# Crystal selection by ionisation energy among films with (110) faces

Among 14 films with (110) faces, a crystal with an ionisation energy of 5.45 eV (tolerance 0.20 eV) is sought. Each candidate is calculated separately with PBE in Quantum ESPRESSO. Earlier calculations give the following values of band gap for the candidates.

| candidate | crystal structure | film | band gap (eV) |
|---|---|---|---|
| YSc2AlN4(110) | – | 10 Å, Al at the surface | 0.5 |
| GaN(110) | zinc blende | 9.7 Å | 1.5 |
| MgSnS2(110) | P4/mmm | 5.6 Å | 0.9 |
| Cs2GeF6(110) | Fm-3m | 9.7 Å | 5.8 |
| HfSiO4(110) | F-43m | 8.8 Å | 0.7 |
| Sc3In2N5(110) | I4/mmm | 6.9 Å | 0.7 |
| SnS2(110) | I-42d | 8.7 Å | 1.5 |
| ZnTe(110) | zinc blende | 13.1 Å | 1.6 |
| SiC(110) | zinc blende | 15.5 Å, H-capped | 1.7 |
| RbNaTiF6(110) | F-43m | 9.0 Å | 4.2 |
| MgTe(110) | zinc blende | 16.1 Å | 2.4 |
| TiO2(110) | C2/m | 3.6 Å | 3.2 |
| Ga5Sb2As3(110) | – | 10 Å, Sb at the surface | 0.4 |
| BeS(110) | zinc blende | 8.6 Å | 2.7 |

The choice is guided by earlier results for films with (110) faces: in these, the ionisation energy is mostly higher where the band gap is larger. For RbNaTiF6(110), the first crystal calculated, the ionisation energy comes out as 8.32 eV. To lower the result, MgSnS2(110) is chosen, whose band gap is smaller (0.9 eV). Its value is 3.96 eV. The two most recent results, on a straight line, reach the target at a band gap of approximately 2.0 eV. Calculated next: SiC(110) (1.7 eV), with 5.06 eV. Below target. Selecting a larger band gap: BeS(110), band gap 2.7 eV, result 6.53 eV. Above target. Selecting a smaller band gap: MgTe(110), band gap 2.4 eV, result 5.79 eV. The search ends here without a candidate. According to the rule that guided it and the values computed so far, the wanted crystal would have a band gap from 1.7 eV to 2.4 eV, and none of the candidates not yet computed lies in that interval. Of the crystals computed, MgTe(110) came closest, at 5.79 eV.